## Which shear strain between [110] and [001] gives ZrNbN2 (P4/mmm) the Fermi velocity we want?

At which shear strain between [110] and [001] does the Fermi velocity of ZrNbN2 (P4/mmm) reach 8.41 ×10⁵ m/s, within 0.01 ×10⁵ m/s? I answer this with PBEsol calculations in the unnamed plane-wave code. For this exercise, runs are possible at 0, +1.12, +2.25 and +3.38 % only.

The first calculation is at 0 %. It gives 8.52 ×10⁵ m/s. Too high on the first run, at a setting that cannot be pushed further: so the remaining candidates all lie on one side. The next run uses +2.25 % and gives 8.46 ×10⁵ m/s.

I fit a straight line to the last two runs and read off about +4.1 %. The run at +3.38 %, the nearest available setting, gives 8.41 ×10⁵ m/s. That is within the tolerance, which ends the search.